# Finding a crystal with a wanted elastic constant C12 among crystals of space group Pm-3m

The task is to find which of 14 crystals of space group Pm-3m comes to an elastic constant C12 of 19 GPa, allowing 4 GPa. The candidates are calculated with PBE in GPAW 26.7.0, one at a time. From previous calculations, the volume per atom is known for all of the candidates. These values are collected in the table.

```
candidate  volume per atom (Å³)
Mg3ZnSe4                   20.5
Rb4Br3Cl                   41.9
Ti3AlGe                    20.4
Y4PTe3                     27.6
Sc3GaC                     17.9
Sb                         30.0
Ag4I3Cl                    27.7
Sc3PbC                     18.9
Cu4Br3Cl                   19.2
ScSn3N4                    13.8
Ba4Se3O                    34.2
Hf4C3N                     12.4
Ba4Se3S                    36.3
K4I3Cl                     43.0
```

For crystals of space group Pm-3m, previous calculations suggest that a larger volume per atom usually goes together with a smaller value of the elastic constant C12. The search made use of this trend.

1. Sb is calculated first, with a result of 14 GPa.
2. Since the result is below the target, a crystal with a smaller volume per atom is chosen next. This is Y4PTe3, whose volume per atom is 27.6 Å³, and it gives 18 GPa.

The result is within the tolerance, which means this crystal is the answer, found after two runs.